The biaxial strain in the (001) plane at which FeCoTeSe (Pmm2) reaches the target density of states near the Fermi level

The aim is to find the biaxial strain in the (001) plane at which FeCoTeSe (Pmm2) has a density of states near the Fermi level of 0.556 states/eV per atom, to within 0.006 states/eV per atom. Each run uses RPBE in GPAW. The crystal structures were relaxed beforehand with rev-vdW-DF2. Only the settings -2.25, -1.5, -0.75 and 0 % can be computed.

Starting at 0 %, the calculation returns 0.524 states/eV per atom. A value too low at the extreme setting leaves settings on one side only. Of these, −1.5 % comes next. Its result is 0.592 states/eV per atom.

By a linear estimate from the two most recent runs, the target lies at about −0.71 %. At −0.75 %, the nearest available setting, the result is 0.554 states/eV per atom. This is within the tolerance, and the search ends.